The search covers 11 crystals with the half-Heusler structure that contain gold, with the goal of a mean nearest-neighbour distance of 2.82 Å within 0.01 Å. One candidate at a time is calculated with PBE, run in VASP 6.6.1.

Each candidate's mean atomic mass, which is already available, is given in the table below.

| candidate | mean atomic mass (u) |
|---|---|
| YAlAu | 104.3 |
| ScAuSn | 120.2 |
| YAuSn | 134.9 |
| ScAuGe | 104.9 |
| CdAuSb | 143.7 |
| MnAuSi | 93.3 |
| ErAlAu | 130.4 |
| ErAuSn | 161.0 |
| LuAuSn | 163.5 |
| LuAlAu | 133.0 |
| ScAlAu | 89.6 |

Earlier results for crystals with the half-Heusler structure that contain gold show that those with a higher mean atomic mass mostly have a larger mean nearest-neighbour distance. This trend guides the choice of the next candidate.

The first calculation, for ErAlAu, yields a mean nearest-neighbour distance of 2.87 Å.

The result lies above the target, so the next choice is ScAuSn, with a lower mean atomic mass of 120.2 u. This gives 2.82 Å.

This crystal meets the requirement, and the search is complete after two runs.